For SiC (P3m1), the strain along [1-100] under uniaxial stress is varied until the volume per atom comes to 9.90 Å³ within 0.01 Å³. Method: Tersoff, program: LAMMPS. No settings other than -1, 0, +1 and +2 % can be run.

The first run is made at 0 %. Result: 9.80 Å³. Result so far: too low. It is known that stretching a crystal usually gives it more volume. Accordingly, +2 % was run next and gave 9.93 Å³. The runs at 0 % and +2 % lie on either side of the target, so +1 % is tried. 9.86 Å³ is obtained. No available setting reaches 9.90 Å³ within the tolerance. The target falls between the results at +1 % and +2 %, two neighbouring settings. Of these, +2 % is closer, with 9.93 Å³. A linear estimate between the two results places the target at about +1.6 %.